Which of 8 cadmium vacancies in crystals that contain tellurium has a defect formation energy of 2.26 eV, within 0.02 eV? Defect formation energy is calculated one candidate at a time with PBE in GPAW 26.7.0. The table gives the outward shift of the neighbours of each candidate, taken from earlier calculations.

```
candidate   crystal structure                                                defect  mean outward shift of neighbours (Å)
Cd5HgTe3S3                 Pm            Cd vacancy (site 2 of 5), cell of 23 atoms                                -0.319
Ga2CdTe4                  I-4                          Cd vacancy, cell of 34 atoms                                -0.308
Cd8Te6SeS                Pmm2  Cd vacancy (next to 1 Se and 3 Te), cell of 31 atoms                                -0.228
CdCu2SnTe4              I-42m                          Cd vacancy, cell of 31 atoms                                -0.215
ZnCdTe2                  P3m1                          Cd vacancy, cell of 35 atoms                                -0.266
Cd3TeSeS                 P3m1  Cd vacancy (next to 3 Se and 1 Te), cell of 23 atoms                                -0.182
Cd4TeSe2S                  Pm            Cd vacancy (site 3 of 4), cell of 31 atoms                                -0.146
Cd4Hg2Te5S               P3m1            Cd vacancy (site 4 of 4), cell of 35 atoms                                -0.208
```

Earlier results for cadmium vacancies in crystals that contain tellurium show that those with a larger outward shift of the neighbours mostly have a higher defect formation energy. This guides the choice.

1. Beginning with the Cd vacancy in Cd5HgTe3S3, the result is 2.22 eV.
2. That is too low, so the next candidate has a larger outward shift of the neighbours: the Cd vacancy in Ga2CdTe4, with -0.308 Å. It gives 2.26 eV.

It is within tolerance, so this is the crystal sought.